Which of 9 crystals that contain sodium attains a band gap of 0.759 eV, within a tolerance of 0.080 eV? Candidates are calculated in turn, at the vdW-DF-C09 level in SIESTA. The calculations start from structures that had been relaxed with PBE.

For each candidate, the mean atomic mass is available beforehand, as shown below.

| candidate | mean atomic mass (u) |
|---|---|
| NaLaVO4 (I4mm) | 39.55 |
| NaAg4Sb2 (R-3m) | 99.71 |
| Ba2NaReO6 (Fm-3m) | 57.99 |
| NaGaTeSe (P4/mmm) | 74.82 |
| Na3TaNb2O9 (P-3m1) | 38.65 |
| NaSc3HgAs4 (P-43m) | 73.13 |
| NaLaTi4Pb2O12 (P-42m) | 47.99 |
| NaNbO3 (R-3) | 32.78 |
| NaSc3HgSb3As (R3m) | 88.74 |

In earlier results for crystals that contain sodium, the mean atomic masses and band gaps have mostly moved in opposite directions, a higher mean atomic mass usually meaning a smaller band gap. The selection follows this pattern.

Starting with NaLaTi4Pb2O12, one obtains a band gap of 1.762 eV. This is too high, so a crystal with a higher mean atomic mass is taken next: NaSc3HgAs4, whose mean atomic mass is 73.13 u. It gives 0.710 eV. As the value lies within the tolerance of the target, this crystal is the one sought, found after two runs.